Among 12 films with (110) faces, I looked for one with a surface energy of 0.88 J/m², within 0.10 J/m². I calculated the surface energy with PBE in VASP 6.6.1, one candidate at a time.

For reference, this table shows the mean nearest-neighbour distance of each candidate from earlier calculations.

| candidate | crystal structure | film | mean nearest-neighbour distance (Å) |
|---|---|---|---|
| FeCoB(110) | Fmmm | 3.6 Å | 1.965 |
| CuPd(110) | CsCl type | 8.5 Å | 2.590 |
| CuW(110) | P4/mmm | 3.7 Å | 2.536 |
| PbSe(110) | rock salt | 10.9 Å | 2.988 |
| MgSe(110) | rock salt | 5.8 Å | 2.689 |
| VB(110) | rock salt | 6.1 Å | 2.087 |
| Ti2RuRe(110) | Heusler | 8.8 Å | 2.626 |
| CoRuSi2(110) | P4/mmm | 4.1 Å | 2.389 |
| GePb(110) | zinc blende | 9.1 Å | 2.785 |
| Al3In(110) | Pmmm | 4.8 Å | 2.912 |
| SnS(110) | Pnma | 3.8 Å | 2.588 |
| W2Mo5(110) | C2/m | 4.3 Å | 2.486 |

For films with (110) faces, the earlier data suggest a pattern: the mean nearest-neighbour distance and the surface energy mostly move in opposite directions. So when I needed a lower surface energy, I looked at candidates with a larger mean nearest-neighbour distance. The search began with Al3In(110), which gave a surface energy of 0.61 J/m². Too low. I picked MgSe(110) next, with a smaller mean nearest-neighbour distance of 2.689 Å, and obtained 0.84 J/m². That matches the target of 0.88 J/m² within the tolerance, which makes this crystal the one sought. The search took two runs.